At what isotropic strain does the shortest interatomic distance of Ti (P6/mmm) come to 2.71 Å, within 0.01 Å? This is settled by calculations with the unnamed code using PBE. Calculations are available only at -0.45, 0, +1.14 and +2.3 %, so the answer has to be drawn from these settings.

A calculation at -0.45 % provides the starting value of 2.63 Å. The result so far was too low, and since stretching the lattice lengthens the bonds, the next run used +1.14 %, which gave 2.67 Å. A straight line through the last two runs reaches the target at about +2.73 %, and the nearest available setting, +2.3 %, gives 2.71 Å. This value is within the tolerance of the target, so no further runs were needed, and the search was complete after three runs.